Of 13 crystals of two elements, the aim was to identify one with a Young's modulus of 48 GPa, to within 8 GPa. The Young's modulus was obtained with GFN1-xTB in tblite, candidate by candidate. For each candidate, the volume per atom from earlier calculations is collected in the table below.

| candidate | structure | volume per atom (Å³) |
|---|---|---|
| SiGe11 | Cm | 24.19 |
| WSe2 | P6_3/mmc | 18.85 |
| Si3Sn13 | P3m1 | 31.78 |
| ZrSe2 | I4_1/amd | 25.94 |
| Ge7C5 | R3 | 14.51 |
| Si2Sn | P3m1 | 25.19 |
| ZrSe2 | P2_1/c | 23.28 |
| BN | P6_3/mmc | 9.19 |
| SiC3 | Imm2 | 8.35 |
| Ge4Sn | I-4m2 | 25.81 |
| AlAs | wurtzite | 21.69 |
| Si9Sn | R3m | 22.82 |
| GeC | zinc blende | 12.42 |

In selecting candidates, I relied on the trend found earlier for crystals of two elements: those with a larger volume per atom mostly showed a lower Young's modulus. The calculation for GeC, the first candidate, gave 265 GPa. To bring the value down, the search moved to a larger volume per atom: SiGe11, with 24.19 Å³, gave 85 GPa. Based on a linear estimate from the last two results, the target corresponded to a volume per atom of about 26.61 Å³. Next came ZrSe2 (I4_1/amd), the nearest remaining candidate (25.94 Å³), which gave 66 GPa. The result was too high. A candidate with a larger volume per atom was therefore chosen, Si3Sn13 at 31.78 Å³, and it gave 51 GPa. This crystal therefore matched the target of 48 GPa, and the search was complete after four runs.